Goal: among 15 crystals that contain magnesium, find one with a band gap of 1.3 eV (tolerance 0.1 eV). Each candidate is calculated separately in VASP at the PBEsol level.

From previous calculations, the formation energy of each candidate is listed below.

```json
[
  {"candidate": "MgCd3S4", "structure": "P2_1/m", "formation energy (eV/atom)": -0.7630},
  {"candidate": "Mg3FeSi2O8", "structure": "Pmc2_1", "formation energy (eV/atom)": -2.6075},
  {"candidate": "Mg3AsP", "structure": "P3m1", "formation energy (eV/atom)": -0.6241},
  {"candidate": "Mg3CdS4", "structure": "P-6m2", "formation energy (eV/atom)": -1.1877},
  {"candidate": "Mg2Cu", "structure": "P6_222", "formation energy (eV/atom)": -0.0946},
  {"candidate": "SrMg2InSn", "structure": "I4mm", "formation energy (eV/atom)": -0.4181},
  {"candidate": "MgCd3SeS3", "structure": "R3m", "formation energy (eV/atom)": -0.7886},
  {"candidate": "MgTiAl2O6", "structure": "R-3", "formation energy (eV/atom)": -3.0088},
  {"candidate": "MgZnAgGe", "structure": "F-43m", "formation energy (eV/atom)": 0.0578},
  {"candidate": "MgGa2O4", "structure": "R3m", "formation energy (eV/atom)": -2.2329},
  {"candidate": "BaLi4MgSi2", "structure": "Pmm2", "formation energy (eV/atom)": -0.2085},
  {"candidate": "MgAgN", "structure": "P6_3/mmc", "formation energy (eV/atom)": 0.1932},
  {"candidate": "MgHfAs2", "structure": "I-42d", "formation energy (eV/atom)": -0.4265},
  {"candidate": "MgV2O6", "structure": "Amm2", "formation energy (eV/atom)": -2.4701},
  {"candidate": "Mg2In2HgBi", "structure": "Pm", "formation energy (eV/atom)": -0.1050}
]
```

Guide for the choice: in earlier results for crystals that contain magnesium, a higher formation energy mostly comes with a smaller band gap.

1. The first calculation, for SrMg2InSn, gives 0.0 eV.
2. The result is below target. Next comes MgGa2O4, whose formation energy is lower at −2.2329 eV/atom, and it gives 2.5 eV.
3. A straight line through the last two results puts the target at a formation energy of about −1.3618 eV/atom. Nearest among those left is Mg3CdS4 (−1.1877 eV/atom), which gives 1.8 eV.
4. By a straight-line estimate the target lies at a formation energy of about −0.4411 eV/atom. Next is MgHfAs2 (−0.4265 eV/atom), the closest left: 1.1 eV.
5. Drawing a straight line through the two latest points gives a formation energy of roughly −0.6440 eV/atom. Mg3AsP, with −0.6241 eV/atom, is nearest and yields 1.0 eV.
6. The rule of thumb fails for Mg3AsP: its result lies further off. The formation energy is only a rough guide. To bring the value up, MgCd3SeS3 is chosen (formation energy −0.7886 eV/atom, lower). Result: 1.3 eV.

This crystal fits the target, and the search ends after six runs.